The goal is an electron affinity of 3.02 eV, within 0.06 eV. The candidates are 11 films that contain silicon. We compute them one by one using r2SCAN in GPAW. The atoms were not relaxed in these runs. That step had been done before, with PBE.

The table below lists the band gap for each candidate. These values come from earlier calculations.

```
candidate	crystal structure	film	band gap (eV)
SiC(110)	zinc blende	7.7 Å, H-capped	2.474
Si3Sn(11-20)	R3m	8.1 Å, H-capped	1.385
HfSiSe(100)	P4/nmm	3.6 Å	0.207
SiO2(001)	rutile	8.1 Å	3.304
Mg3Si3Se2O7(001)	–	7 Å, Se at the surface	1.460
Si2Sn(11-20)	P-3m1	4.1 Å, H-capped	2.225
SiGeSn2(110)	C2/m	12.2 Å, H-capped	1.065
LiAgSi4N6(110)	–	9 Å, Ag at the surface	2.269
LiSi2N3(110)	–	9 Å, Li at the surface	4.174
SiGeSn(010)	Cm	4.2 Å, H-capped	2.145
SiGe(110)	zinc blende	9.9 Å, H-capped	1.349
```

Earlier results give us a hint for films that contain silicon. Those with a larger band gap mostly have a smaller electron affinity. We let this guide the choice.

1. We start with HfSiSe(100). The result is 4.80 eV.
2. That is too high. So we want a crystal whose band gap is larger. We take SiC(110), with a band gap of 2.474 eV. It gives 2.84 eV.
3. Use the last two results for a linear estimate. It gives a band gap near 2.266 eV. The best match left is LiAgSi4N6(110), at 2.269 eV, which gives 2.48 eV.
4. The result for LiAgSi4N6(110) moved away from the target. That goes against the rule of thumb. So the band gap is not all that matters. We fell short. So we pick Mg3Si3Se2O7(001), which has a smaller band gap of 1.460 eV. The result is 3.72 eV.
5. A linear estimate from the last two points says the band gap should be about 1.917 eV. The closest remaining candidate is SiGeSn(010), with 2.145 eV. Its result is 3.01 eV.

This meets 3.02 eV within the tolerance. So the search has found its crystal.